### Finding the pressure at which HgS (P3_121) reaches a target lattice parameter a

At what pressure is the lattice parameter a of HgS (P3_121) 3.82 Å, to within 0.01 Å? We find out with LDA calculations in CP2K. Runs are possible only at 0, 1, 2 and 4 GPa.

Starting at 0 GPa, the calculation returns 3.84 Å.
With the value too high, the search turns to 1 GPa, because pressure usually shortens the lattice parameters. The run gives 3.82 Å.
That is within the tolerance. The search ends after two runs.